## A wanted Debye temperature among crystals of three elements

The search covers 11 crystals of three elements and looks for a Debye temperature of 269.3 K ± 20.0 K. Each candidate gets its own PET-MAD-S 1.6 calculation in UPET 0.3.1. Each candidate already has a calculated volume per atom. The values are these:

\begin{tabular}{lrr}
\hline
candidate & structure & volume per atom (Å³) \\
\hline
Al2NiRu & Heusler & 12.47 \\
InCuAu & Imma & 17.45 \\
La4SbP3 & Pm-3m & 29.33 \\
Ti3TaC4 & Pm-3m & 10.47 \\
Sc3GaC & Pm-3m & 17.70 \\
GaInP2 & Cm & 22.83 \\
Ta4NbN5 & P-6m2 & 10.76 \\
TlPt5Pb & P4/mmm & 18.53 \\
HgPbTe2 & P4/mmm & 31.99 \\
Cu5AuSn6 & C2/m & 19.41 \\
TaNb3N5 & Cm & 11.23 \\
\hline
\end{tabular}

For crystals of three elements, earlier results link a larger volume per atom to a lower Debye temperature in most cases. The search uses this to pick candidates. The search begins with Al2NiRu, whose Debye temperature is 561.9 K. That is too high, so the next candidate has a larger volume per atom: GaInP2, at 22.83 Å³. It gives 347.9 K. The result exceeds the target. We move to a larger volume per atom and pick La4SbP3 (29.33 Å³), which gives 298.8 K. The value is too high. Next comes HgPbTe2, with a larger volume per atom of 31.99 Å³, and it gives 153.0 K. After four runs, no candidate remains in the expected range. Judging by the results and the rule behind the search, the wanted crystal should have a volume per atom between 29.33 Å³ and 31.99 Å³. No untried crystal lies there. The closest result comes from La4SbP3, with 298.8 K.